Which pressure gives RbGeIBr2 (P4/mmm) the wanted volume per atom

At which pressure does the volume per atom of RbGeIBr2 (P4/mmm) reach 28.828 Å³, within 0.300 Å³? We answer this with PET-MAD-S 1.6 calculations in UPET 0.3.1. Runs are possible only at 0, 2, 4 and 8 GPa, so the answer is limited to these settings.

The first run, at 4 GPa, gives 31.527 Å³.

So far the result is too high. It is known that pressure lowers the volume per atom. This points to 8 GPa as the next setting, which yields 28.996 Å³. With this, the target is met and the search is complete.